# Finding the strain along [001] under uniaxial stress that gives LiFeP (P4/nmm) the wanted density

Task: find the strain along [001] under uniaxial stress at which the density of LiFeP (P4/nmm) reaches 4.05 g/cm³, within 0.01 g/cm³. We answer this with LDA calculations in VASP 6.6.1. You can run the calculation at -3, -1.5, 0, +1.5 and +3 %, but at no other setting.

Run 1 is at −1.5 %. We get 4.17 g/cm³. So far the result is too high. We use a known fact here: stretching a crystal usually lowers its density. This points to +1.5 %, which gives 4.09 g/cm³.

A linear estimate from the last two runs gives about +3.0 %. The nearest setting available is +3 %. There we get 4.05 g/cm³. We are close enough to 4.05 g/cm³ now, so we stop. In total we made three runs.

All runs are collected in the following table, in the order in which they were made.

```json
[
  {"strain (%)": -1.5, "density (g/cm³)": 4.17},
  {"strain (%)": 1.5, "density (g/cm³)": 4.09},
  {"strain (%)": 3, "density (g/cm³)": 4.05}
]
```